At what biaxial strain in the (0001) plane does the mean nearest-neighbour distance of Al2GaP2N (P3m1) come to 2.1406 Å, within a tolerance of 0.0009 Å? Calculations with r2SCAN in VASP 6.6.1 are used to find out. For this question the available runs cover -2.25, -1.5, -0.75 and 0 % only.

A first calculation at 0 % returns 2.1538 Å. So far the result is too high. It is known that stretching a crystal usually moves its atoms apart, so −1.5 % is the natural next step, and it gives 2.1411 Å. The result lies within the allowed deviation from the target, so the search ends after two runs.